Finding the share of C replaced by P that gives HfSiC2 (P3m1) a chosen distance to the site's neighbours

Our goal: tune the share of C replaced by P until the distance to the site's neighbours of HfSiC2 (P3m1) comes to 2.451 Å, to within 0.009 Å. Each run is a PBEsol calculation done in VASP. The list of possible settings is short: 0, 5.56, 8.33 and 16.67 %. Nothing outside that list can be run.

Starting at 0 %, we get 2.058 Å.

Starting at the edge of the available settings gave a value below what we want. Nothing lies past that edge, so the search can only continue inward, with 8.33 %. That run gives 2.426 Å.

The last step helped but didn't go far enough. At 16.67 %, further along, we get 2.471 Å.

No setting hits the target here. The neighbours 8.33 % and 16.67 % bracket 2.451 Å, yet both miss by more than the tolerance. The nearest result comes from 16.67 %, at 2.471 Å, and a straight line between the two puts the crossing near 13.0 %.